**MoSiGe (I4mm): thickness of a film with (110) faces required for a target surface energy**

The surface energy of MoSiGe (I4mm) is to be brought to 2.243 J/m² (tolerance 0.004 J/m²) by varying the thickness of a film with (110) faces. Each run uses LDA in VASP. Available settings for the runs: 4.6, 6.8, 9.1 and 11.4 Å. No other values can be run.

At 4.6 Å the first run gives 2.181 J/m².

The starting setting was the end of the available range, and its value was too low. The search can move in one direction only. Next: 6.8 Å, giving 2.241 J/m².

That meets the target 2.243 J/m² within tolerance. Search stopped after two runs.